The task is to find which of 13 crystals that contain arsenic has a band gap of 2.2 eV, within 0.1 eV. The band gap is calculated for one candidate at a time with GLLB-SC in GPAW. The geometries used here come from an earlier relaxation with PBEsol.

We already have the mean atomic mass for all candidates, as listed here.

<table>
<tr><th>candidate</th><th>structure</th><th>mean atomic mass (u)</th></tr>
<tr><td>SrZn2As2</td><td>P-3m1</td><td>73.6</td></tr>
<tr><td>Ga8SbAs6P</td><td>Pmm2</td><td>72.5</td></tr>
<tr><td>In2BSbAs2</td><td>Imm2</td><td>85.3</td></tr>
<tr><td>Al2AsP</td><td>P3m1</td><td>40.0</td></tr>
<tr><td>Mg6SbAs3</td><td>Cm</td><td>49.2</td></tr>
<tr><td>Ga6SbAsP4</td><td>Pm</td><td>61.6</td></tr>
<tr><td>Al2BAs3</td><td>Imm2</td><td>48.3</td></tr>
<tr><td>Al3GaAs2P2</td><td>Pm</td><td>45.3</td></tr>
<tr><td>AsP2N5</td><td>Cm</td><td>25.9</td></tr>
<tr><td>AlInAs2</td><td>R3m</td><td>72.9</td></tr>
<tr><td>Mg3AsP</td><td>P-3m1</td><td>35.8</td></tr>
<tr><td>Al8AsP7</td><td>Cm</td><td>31.7</td></tr>
<tr><td>SrGa2As2</td><td>P2_1/c</td><td>75.4</td></tr>
</table>

Among crystals that contain arsenic, a higher mean atomic mass has mostly gone with a smaller band gap in earlier results, and the search uses this to choose the next candidate. We start with Mg6SbAs3, which gives 1.8 eV. Since the value is too low, we pick Al2AsP, whose mean atomic mass is lower at 40.0 u. The calculation gives 2.9 eV. The linear estimate from the last two results is a mean atomic mass of about 45.9 u. We take Al3GaAs2P2, the nearest candidate left with 45.3 u, and obtain 2.2 eV. That settles it after three runs: this crystal is the one we were looking for.